To identify which of 10 crystals of space group I4/mmm that contain oxygen reaches an elastic constant C44 of 40.3 GPa within 2.0 GPa, the elastic constant C44 is calculated candidate by candidate with PBEsol as implemented in the unnamed code.

The volume per atom of each candidate, known from earlier calculations, is listed in the following table.

```
candidate      volume per atom (Å³)
CsAuO                         26.07
Sr2SiO4                       11.86
K2La2Si3O10                   11.42
Ba2Fe2Se2Cl2O                 21.20
Ca4P2O                        21.09
Ba3Lu2O6                      17.56
CsAgO                         26.27
Ba8As4H2O                     29.72
Ba3Sc2O6                      16.34
La2CoO4                       12.84
```

In earlier results for crystals of space group I4/mmm that contain oxygen, crystals with a larger volume per atom were mostly found to have a lower elastic constant C44, and this was taken into account in choosing the next candidate. The first crystal examined is La2CoO4, and its elastic constant C44 is 67.3 GPa. The value is too high, and Ca4P2O, having a larger volume per atom of 21.09 Å³, is therefore examined. It gives 41.1 GPa. This crystal is therefore the one that was sought, and the search was concluded after two runs.